### Tuning the density of SnTe (CsCl type) by pressure

Calculations with r2SCAN in VASP are used to find the pressure that brings the density of SnTe (CsCl type) to 7.745 g/cm³, within 0.090 g/cm³. Calculations can be done at 0, 2, 4 and 8 GPa and at no other setting.

The first value, obtained at 0 GPa, is 6.986 g/cm³. It is known that pressure raises the density. With the current value too low, the search continues at 2 GPa, which yields 7.285 g/cm³. The last two runs, joined by a straight line, point to about 5.1 GPa. At 4 GPa, the nearest setting available, the result is 7.565 g/cm³. The last change went the right way without reaching the target. Continuing to 8 GPa gives 8.000 g/cm³. The search ends without a setting within the tolerance. Between 4 GPa and 8 GPa, which are adjacent, the result crosses 7.745 g/cm³, and 4 GPa comes closest with 7.565 g/cm³. Interpolating linearly between them gives roughly 5.7 GPa.